Calculations with SevenNet-l3i5, performed in SevenNet, are used to find the pressure at which Al2Ga4P3N3 (P3m1) has a lattice parameter c of 17.3479 Å, allowing a deviation of 0.0100 Å. Calculations are available only at the settings 0, 3, 6 and 9 GPa.

Starting at 6 GPa, the calculation produces 17.2655 Å. At this stage the value was too low. It is known that pressure usually shortens the lattice parameters. The search therefore turned to 0 GPa, and the result was 17.4463 Å. A straight line through the last two runs reaches the target at about 3.3 GPa. The nearest available setting is 3 GPa, which gives 17.3460 Å. That result is within the tolerance, and the search is complete after three runs.